The aim is to find the biaxial strain in the (001) plane that brings the volume per atom of LaMnO3 (Pnma) to 12.651 Å³, within 0.020 Å³. We answer this with SevenNet-l3i5 in SevenNet. The available settings are limited to -1.6, -0.8, 0, +0.8 and +1.6 %.

We start at 0 % and obtain 12.752 Å³.

So far the result is too high. From physics, stretching a crystal usually gives it more volume. This points to −1.6 %, and the run gives 12.527 Å³.

A straight line through the last two runs reaches the target at about −0.72 %. The nearest available setting is −0.8 %, which gives 12.641 Å³.

This lies within the tolerance of the target, and the search ends here.